The goal is to find the biaxial strain in the (001) plane at which the density of Hf2Ti3N5 (C2/m) comes to 9.397 g/cm³, give or take 0.020 g/cm³. The tool for this is PBEsol, run in VASP 6.6.1. Runs were possible at a fixed set of values, namely -1, 0, +1 and +2 %.

The search begins at 0 %, which gives 9.274 g/cm³. The value stands too low at this point. Because stretching a crystal usually lowers its density, the right move is clear. The search goes to -1 %. There it finds 9.397 g/cm³. It lies within the tolerance of the target. No further run is needed.